The task is to identify which of 10 crystals that contain tellurium has a density within 0.1 g/cm³ of 7.6 g/cm³, calculating the density with rev-vdW-DF2 in VASP 6.6.1 for one candidate at a time.

Already available is the mean atomic mass of every candidate, as shown below.

| candidate | mean atomic mass (u) |
|---|---|
| Sc3BiTe4Se2 (R3m) | 101.22 |
| Mo4Te4SeS3 (Pm) | 89.11 |
| TaGe2AsTe5 (P3m1) | 115.46 |
| FeNiTeSe (Pmm2) | 80.28 |
| Mo2TeSe2S (Pm) | 84.92 |
| Ti2TeSeS2 (P3m1) | 61.07 |
| Zn4Te3Se (P4mm) | 90.41 |
| Ge8TeSe4S3 (Pm) | 70.04 |
| ScInGe2Sb2Te8 (R3m) | 112.10 |
| Bi2Te3 (R-3m) | 160.15 |

Earlier results show a trend for crystals that contain tellurium. Those whose mean atomic mass is higher mostly have a higher density, and this guides the selection.

The first candidate is FeNiTeSe, with a density of 6.8 g/cm³. Too low. Next is Sc3BiTe4Se2, whose mean atomic mass is higher at 101.22 u. Result: 5.8 g/cm³. The result for Sc3BiTe4Se2 departs from the expected trend, which shows that the mean atomic mass is only a rough guide. The search proceeds. To bring the value up, Bi2Te3 is chosen for its higher mean atomic mass of 160.15 u. It yields 7.6 g/cm³. With this result the crystal in question is found, after three runs.